## Finding the biaxial strain in the (0001) plane that gives CuAuSn2 (R-3) the wanted mean nearest-neighbour distance

At what biaxial strain in the (0001) plane does CuAuSn2 (R-3) reach a mean nearest-neighbour distance of 2.596 Å, within 0.001 Å? To find out, I run calculations with LDA in VASP. For reference, the settings that can be run are -1, 0, +1 and +2 %. Values in between cannot be computed directly.

At 0 % the result is 2.602 Å. The result lies above the target, and the direction is not yet known. A run at -1 % gives 2.611 Å. From the last two runs, a linear estimate gives +0.7 %. The closest setting available is +1 %, and it gives 2.596 Å. This meets the target of 2.596 Å within the tolerance, which ends the search.